This search covers 12 crystals that contain nickel and targets a maximum zone-centre phonon frequency without LO shift of 349.3 cm⁻¹ within 6.0 cm⁻¹. The maximum zone-centre phonon frequency without LO shift is calculated for each candidate in turn, with MACE-MPA-0 in MACE.

The candidates and their known mean atomic mass are as follows.

| candidate | mean atomic mass (u) |
|---|---|
| NiCuPdSn (Pmmm) | 86.84 |
| InNiSn (I4/mmm) | 97.41 |
| MnAl5Co2Ni2 (P4/mmm) | 42.51 |
| NiCu2Ir (Pmm2) | 94.50 |
| Al5NiAg2 (Pmm2) | 51.17 |
| LiZr2InNi (Cmmm) | 72.58 |
| MnNi2Si (Heusler) | 50.10 |
| TiFe3NiPt (Amm2) | 78.20 |
| FeNi (P4/mmm) | 57.27 |
| NiSe (zinc blende) | 68.83 |
| Ni2Pt2MoSi4 (P3m1) | 79.54 |
| TiNiGe2 (Pmn2_1) | 62.95 |

In earlier results for crystals that contain nickel, candidates with a higher mean atomic mass were mostly those with a lower maximum zone-centre phonon frequency without LO shift. This informs which one we try next. Starting with TiNiGe2, we obtain a maximum zone-centre phonon frequency without LO shift of 246.3 cm⁻¹. Since the value falls short, we try MnAl5Co2Ni2, whose mean atomic mass is lower at 42.51 u. It gives 347.0 cm⁻¹. This crystal is the one we were looking for, and the search ends here after two runs.